Share of Ge replaced by Ti as a means of setting the volume per atom of GeO2 (P3_221)

At which share of Ge replaced by Ti does the volume per atom of GeO2 (P3_221) come to 18.00 Å³, within 0.30 Å³? This question is addressed by PBE calculations performed with Quantum ESPRESSO 7.5. No settings other than 0, 33.3, 66.7 and 100 % were included in the calculations.

A first run is performed at 100 % and gives 20.02 Å³.

The starting setting lay at the end of the available range and produced a value that was too high. Only settings on one side are thus admissible, and 66.7 %, tested next, gives 18.04 Å³.

The target is reproduced within the tolerance, and the search terminates at this point.